The target is a maximum zone-centre phonon frequency without LO shift of 212.8 cm⁻¹, within 30.0 cm⁻¹, among 12 crystals of space group P6_3mc. The maximum zone-centre phonon frequency without LO shift is obtained for one candidate at a time from r2SCAN calculations in the unnamed plane-wave code.

Earlier calculations provide the mean nearest-neighbour distance for each candidate, as given in the following table.

| candidate | mean nearest-neighbour distance (Å) |
|---|---|
| TiSiC2 | 1.915 |
| NaSnP | 2.722 |
| TiGeO4 | 1.743 |
| ZnS | 2.333 |
| SnC | 2.185 |
| VSiC2 | 1.906 |
| ZnO | 1.971 |
| Zn2CdTe3 | 2.680 |
| YScCO | 2.165 |
| CuCNO | 1.346 |
| HfGeO4 | 1.765 |
| TaGeC2 | 2.027 |

In earlier results for crystals of space group P6_3mc, the mean nearest-neighbour distance and the maximum zone-centre phonon frequency without LO shift mostly move in opposite directions: a larger mean nearest-neighbour distance goes with a lower maximum zone-centre phonon frequency without LO shift. This is used to select candidates.

The first crystal calculated is YScCO, with the result 645.2 cm⁻¹.

With the value too high, ZnS is chosen next for its larger mean nearest-neighbour distance of 2.333 Å. Its result is 342.0 cm⁻¹.

Since the value is too high, a candidate with a larger mean nearest-neighbour distance follows, namely Zn2CdTe3 with 2.680 Å. The calculation gives 196.1 cm⁻¹.

This crystal is therefore the one sought, and the search ends.